At what pressure does the lattice parameter c of Sc3Co2Si3 (Cmcm) come to 12.601 Å, within 0.010 Å? To find out, calculations were run with PET-OMAD-S in UPET 0.3.1. Calculations are available only at the settings 0, 2.5, 5 and 10 GPa.

The search begins at 0 GPa, where the result is 12.675 Å. At this stage the value was too high. It is known that pressure usually shortens the lattice parameters. The search therefore turned to 5 GPa, and the result was 12.524 Å. From the last two runs, a linear estimate puts the target at roughly 2.5 GPa. At 2.5 GPa, the nearest setting available, the result is 12.597 Å. Since this value is within the tolerance of the target value, no further runs are needed.